### The film height of GeBi2Te4 (single layer) as a function of biaxial strain in its plane

The aim was to find the biaxial strain in its plane at which the film height of GeBi2Te4 (single layer) came to 11.012 Å, within 0.020 Å. The runs used PBEsol in the unnamed code. Only a fixed set of settings was available for the simulations: 0, +1, +2 and +4 %.

The search began at +2 %, which gave 10.908 Å. The value was below the target, but one run gave no direction, so the next was made at 0 %, giving 11.114 Å. According to a linear estimate from the last two points, the target lay at about +1.0 %. The run at +1 %, the nearest setting, gave 11.011 Å. That was close enough to 11.012 Å, and the search ended after three runs.